Among 10 crystals that contain indium, we search for a formation energy of -1.6364 eV/atom, with a tolerance of 0.0700 eV/atom. The formation energy is calculated for one candidate after another, with PBEsol in Quantum ESPRESSO 7.5. We already have the volume per atom for each candidate from earlier calculations. Here they are.

```
candidate,structure,volume per atom (Å³)
Ga3InCd2O8,R-3m,11.99
InBSbP,P3m1,21.40
AlIn2PN2,I-4m2,16.15
In5B2N7,R3m,12.68
GaInAgPt,F-43m,17.24
InTlP2,R3m,26.20
In5P3N2,Imm2,20.88
AlInCu2W4O16,C2,10.96
Nb2InC,P6_3/mmc,15.45
AlIn4As5,I-4m2,27.05
```

Among crystals that contain indium, a larger volume per atom mostly goes with a higher formation energy. This is known from earlier results. It guided my choice. For In5B2N7, the first candidate, we get 0.1149 eV/atom. This is too high. So we pick a crystal with a smaller volume per atom: AlInCu2W4O16, with 10.96 Å³. It gives -1.9788 eV/atom. Fitting a straight line to the last two results, we expect the target at a volume per atom of about 11.24 Å³. The best match left is Ga3InCd2O8, with 11.99 Å³. This gives -1.6619 eV/atom. That matches the target of -1.6364 eV/atom within the tolerance. The search ends with this crystal.